Using r2SCAN in GPAW 26.7.0, I look for the biaxial strain in the (0001) plane at which Ca2AsCl (P3m1) reaches a minimum direct gap of 2.223 eV, within 0.010 eV. I used structures that had already been relaxed with PBEsol. Available settings: -1.5, 0, +1.5 and +3 %. Calculations at other settings are not possible.

The first run, at 0 %, gives 2.139 eV.

This is too low. A single run does not tell me the direction, so I add a run at -1.5 % and get 2.039 eV.

A linear estimate from the two latest runs gives about +1.3 %. The closest setting I can use is +1.5 %. It gives 2.220 eV.

It matches the target of 2.223 eV within the tolerance. Search complete.